# Finding the thickness of a film with (0001) faces that gives Hf (hcp) the wanted density of states near the Fermi level

We seek the thickness of a film with (0001) faces at which Hf (hcp) attains a density of states near the Fermi level of 1.15 states/eV per atom to within 0.04 states/eV per atom, determining it through PBE calculations in CP2K. Because runs can be performed only at 7.6, 12.6, 17.7 and 22.7 Å, the discussion that follows is confined to these settings.

At 17.7 Å, the initial calculation yields 1.06 states/eV per atom. The result falls short of the target, but one run alone does not reveal which way to move, so a further calculation at 22.7 Å follows and gives 1.00 states/eV per atom.

As the previous step moved away from the target, the search turns to the opposite side, at 7.6 Å, where the result is 1.79 states/eV per atom. The target lies between the results at 7.6 Å and 17.7 Å, so the next run is made at 12.6 Å, in between, and gives 1.16 states/eV per atom. The result is therefore close enough to the target, and the search concluded after four runs.